Matching a target shear modulus within crystals that contain aluminium

One at a time, candidates from 12 crystals that contain aluminium are calculated with SevenNet-0 in SevenNet 0.13.0, until one shows a shear modulus of 18 GPa within 3 GPa. Earlier calculations give the volume per atom of each candidate, as listed below.

```
candidate  structure  volume per atom (Å³)
Y2Al8Co       P4/mmm                  18.0
AlGa2SbP2       P3m1                  23.2
AlGaO3          Imma                   9.4
Al3GaSe6          Cm                  22.9
AlGaTlSb3       Imm2                  33.1
YAlO3            R-3                  11.6
AlInS3           R-3                  20.1
Ga3AlN4        Pm-3m                   9.4
Al2Se2S           Cm                  24.7
MnAl4Pt       I4/mmm                  16.3
Al3As2P         Imm2                  22.6
Y2MgAlIr2       Pmma                  19.5
```

Earlier results for crystals that contain aluminium show that those with a larger volume per atom mostly have a lower shear modulus. This guides the choice of the next candidate.

First, AlGaO3 is calculated. Its shear modulus is 102 GPa. That is too high, so a crystal with a larger volume per atom comes next: Al2Se2S, whose volume per atom is 24.7 Å³. It gives 18 GPa. Since the value is within the tolerance, this crystal is the answer, and no further crystals need to be checked.